### Search over biaxial strain in the (001) plane for a given density in SrTi2PbO6 (P4/mmm)

MACE-MPA-0 calculations in MACE are used to find at which biaxial strain in the (001) plane the density of SrTi2PbO6 (P4/mmm) equals 6.531 g/cm³, within 0.008 g/cm³. Calculations can be carried out only at the following settings: -1, -0.5, 0, +0.5 and +1 %.

The search starts at 0 %, which gives 6.514 g/cm³.
So far the result is too low, and stretching a crystal usually lowers its density. This points to -0.5 % as the next setting, which yields 6.555 g/cm³.
None of the available settings gives a result within the tolerance. The target of 6.531 g/cm³ falls between the results of the neighbouring settings -0.5 % and 0 %. 0 % is the closer of the two, with 6.514 g/cm³, and a straight line between both results meets the target at about -0.21 %.